Among 10 crystals of two elements, one with a minimum direct gap of 0.91 eV is wanted. Results within 0.20 eV count as a match. The minimum direct gap comes from PBEsol calculations in GPAW 26.7.0, done for one candidate after another. The structures used here come from an earlier relaxation with r2SCAN. Each candidate has a known mean atomic mass. These values are given below.

| candidate | mean atomic mass (u) |
|---|---|
| ZrO2 (P3_121) | 41.1 |
| SiGe (Ama2) | 50.4 |
| Cu2O (Pn-3m) | 47.7 |
| Si2Sn (I-4m2) | 58.3 |
| ZnS (wurtzite) | 48.7 |
| CaC2 (I4/mmm) | 21.4 |
| PdP2 (C2/c) | 56.1 |
| HgSe (P3_121) | 139.8 |
| Si7Ge (P-4m2) | 33.7 |
| BeO (P4_2/mnm) | 12.5 |

The choice of candidate follows earlier results. For crystals of two elements, the minimum direct gap mostly falls as the mean atomic mass rises.

The search begins with ZrO2. Its minimum direct gap is 4.61 eV.

This is too high. The next choice is Si2Sn, which has a higher mean atomic mass of 58.3 u. Its result is 0.31 eV.

I drew a straight line through the last two results. It meets the target at a mean atomic mass of roughly 55.9 u. PdP2 is nearest to this, with 56.1 u, and gives 0.71 eV.

This crystal meets the target. No further candidates need to be checked.